How the density of Co2NiPd (R-3m) depends on biaxial strain in the (0001) plane

We want the biaxial strain in the (0001) plane at which Co2NiPd (R-3m) has a density of 9.751 g/cm³, give or take 0.020 g/cm³. I used EAM in LAMMPS to find it. The settings available to me are -3, -2, -1 and 0 %, and nothing in between.

I started at 0 %. That gives 9.616 g/cm³. Right now the value is too low. Since stretching a crystal usually lowers its density, I moved to −1 %. The value there is 9.740 g/cm³. That is within the tolerance, so the search stops here.